Which of 9 chlorine-doped crystals has a substitution energy of 3.181 eV, within 0.200 eV? The substitution energy is calculated with PBE in Quantum ESPRESSO 7.5, one candidate at a time. Earlier calculations give the change in volume per atom for every candidate, as shown in the following table.

| candidate | crystal structure | defect | change in volume (%) |
|---|---|---|---|
| TiN | rock salt | Cl-doped, cell of 32 atoms | 4.21 |
| CdTe | zinc blende | Cl-doped, cell of 32 atoms | 0.55 |
| TaVC | P3m1 | Cl-doped, cell of 27 atoms | 2.64 |
| NaBr | rock salt | Cl-doped, cell of 32 atoms | −0.99 |
| MgZnO2 | P-6m2 | Cl-doped, cell of 32 atoms | 5.67 |
| Cd4Se3S | P-43m | Cl-doped, cell of 32 atoms | 2.18 |
| Y2SiGeO7 | Cm | Cl-doped, cell of 33 atoms | 2.59 |
| LaRu3B2 | P6/mmm | Cl-doped, cell of 36 atoms | 2.00 |
| LiScS2 | R-3m | Cl-doped, cell of 28 atoms | −0.17 |

The choice is guided by earlier results for chlorine-doped crystals, in which a larger change in volume per atom mostly coincides with a higher substitution energy. For the first candidate, Cl-doped MgZnO2, the substitution energy comes out as 4.073 eV. This is too high, so a crystal with a smaller change in volume per atom is next: Cl-doped TiN, with a change in volume per atom of 4.21 %. It gives 3.844 eV. A straight line through the last two results puts the target at a change in volume per atom of about −0.02 %. Of the remaining candidates, Cl-doped LiScS2 comes nearest (−0.17 %) and gives 0.086 eV. This lies below the target. With its larger change in volume per atom of 2.64 %, Cl-doped TaVC is calculated next and gives 3.203 eV. The crystal matches the target value 3.181 eV within the tolerance, which ends the search.